Biaxial strain in the (001) plane as a means of adjusting the mean nearest-neighbour distance of Pb5Te3Se2 (C2/m)

The aim was to find the biaxial strain in the (001) plane that brings the mean nearest-neighbour distance of Pb5Te3Se2 (C2/m) to 3.025 Å, within 0.001 Å. The calculations used LDA in CP2K. Calculations are available only at -1, -0.5, 0, +0.5 and +1 %.

A first calculation at +0.5 % yielded 3.046 Å. So far the result is too high. It is known that stretching a crystal usually moves its atoms apart. The search therefore moves to 0 %. There the value is 3.039 Å.

A linear estimate from the last two runs places the target near -1.00 %. We used the nearest available setting, -1 %, and obtained 3.025 Å. With 3.025 Å at -1 %, the target was reached.